We wish to determine the biaxial strain in the (001) plane that brings the minimum direct gap of BaTiO3 (Amm2) to 2.85 eV, to within 0.01 eV. The calculations are made in ABINIT 10.8.3 with PBE. In the present case, a calculation can be run at -3, -2, -1 and 0 % only.

A first calculation is made at 0 %. The result is 2.88 eV.

Since the first run sat at the edge of the available settings and its value was too high, the remaining settings all lie on one side. Of these, -1 % is tried next and gives 2.85 eV. This lies within the tolerance, and we stop the search at this point.